The aim was to find which of 10 crystals of space group Pmn2_1 had a minimum direct gap of 3.21 eV, within 0.10 eV. The minimum direct gap was calculated with LAK in VASP for one candidate at a time. The calculations used structures that had previously been relaxed with PBEsol.

The mean atomic mass of each candidate was already known and is listed in the following table.

```
candidate  mean atomic mass (u)
MgZn2S3                    41.9
MgHg2S3                    86.9
InAlSb2                    96.3
FeTeS                      71.8
MgCd2S3                    57.6
HfTiO4                     48.4
ScNbO4                     33.6
Ga2AsCl                    62.5
Ag3PS4                     60.4
GaInAs2                    83.6
```

For crystals of space group Pmn2_1, previous results indicated that the mean atomic mass and the minimum direct gap mostly moved in opposite directions, those with a higher mean atomic mass having a smaller minimum direct gap. This informed the selection.

For MgHg2S3, the first candidate, the calculated minimum direct gap was 0.90 eV. To raise the result, a candidate with a lower mean atomic mass was selected, namely HfTiO4 (48.4 u). It gave 4.18 eV. By a linear estimate from the two latest results, the target corresponds to a mean atomic mass of about 59.8 u. The closest remaining candidate, Ag3PS4 at 60.4 u, yielded 1.84 eV. A straight line through the last two results put the target at a mean atomic mass of about 53.4 u. Of the candidates left, MgCd2S3 came nearest, at 57.6 u, and it gave 2.46 eV. The search ended without a match. The results so far, together with the rule that guided the search, placed the mean atomic mass of the wanted crystal between 48.4 u and 57.6 u, but none of the untried candidates had a mean atomic mass in that range. The closest result was that of MgCd2S3, at 2.46 eV.